At which biaxial strain in the (100) plane does the effective hole mass of BaTiO3 (P4mm) reach 1.26 mₑ, within 0.01 mₑ? Calculations with LAK in VASP answer this. Results can be obtained at -3, -1.5, +1.5 and +3 % only.

The first run is at -3 % and gives 1.18 mₑ.

The first run used a setting at one end of the range. Its value was too low. Only settings on one side remain. The next run uses +1.5 %. It gives 1.28 mₑ.

The target is bracketed by the runs at -3 % and +1.5 %. A run in between, at -1.5 %, gives 1.23 mₑ.

The settings -1.5 % and +1.5 % are neighbours. The target 1.26 mₑ lies between their results. Neither result is within the tolerance. The closest is +1.5 %, with 1.28 mₑ. A straight line between the two results reaches 1.26 mₑ at about +0.3 %.